**Candidate selection for a required maximum zone-centre phonon frequency without LO shift among crystals of space group P3m1**

The task is to find which of 13 crystals of space group P3m1 has a maximum zone-centre phonon frequency without LO shift of 373.9 cm⁻¹, to within 20.0 cm⁻¹. The maximum zone-centre phonon frequency without LO shift is calculated for one candidate at a time with PET-OMAD-S in UPET.

Known values of mean atomic mass for the candidates are as follows.

| candidate | mean atomic mass (u) |
|---|---|
| Mg2Zn3Hg3S8 | 68.9 |
| PdPtSnSb | 135.5 |
| AlGaBiAs | 95.2 |
| ZrSi3Ge3C | 50.7 |
| NbVSi | 57.3 |
| B3P2N | 18.1 |
| AlIn3P4 | 61.9 |
| Zn6Te3Se2S | 80.4 |
| Zn3BeS4 | 41.7 |
| Cd3HgS4 | 83.3 |
| SiGe4Sn | 72.9 |
| WSi3C4 | 39.5 |
| ZrSi7Ge4C4 | 39.1 |

Among crystals of space group P3m1, a higher mean atomic mass has generally gone with a lower maximum zone-centre phonon frequency without LO shift in earlier results, and the search is steered accordingly. Starting with Mg2Zn3Hg3S8, the maximum zone-centre phonon frequency without LO shift comes out at 395.4 cm⁻¹. Being too high, this points towards a higher mean atomic mass. The candidate SiGe4Sn, with a mean atomic mass of 72.9 u, gives 370.6 cm⁻¹. The result lies within tolerance of the target of 373.9 cm⁻¹, so the search closes with this crystal.